# Finding the biaxial strain in the (0001) plane that gives SnS2 (R-3m) a chosen minimum direct gap

Our task is to find the biaxial strain in the (0001) plane at which SnS2 (R-3m) has a minimum direct gap of 0.97 eV, within 0.03 eV. Calculations with rVV10, run in the unnamed code, will answer it. The choice is restricted to -1.6, -0.8, 0, +0.8 and +1.6 %, since these are the only settings at which a run can be made.

The first run, at 0 %, gives 1.18 eV.

We are above the target, and one run cannot show the way. A second run, at +0.8 %, gives 0.98 eV.

This meets the tolerance, and no further runs are needed.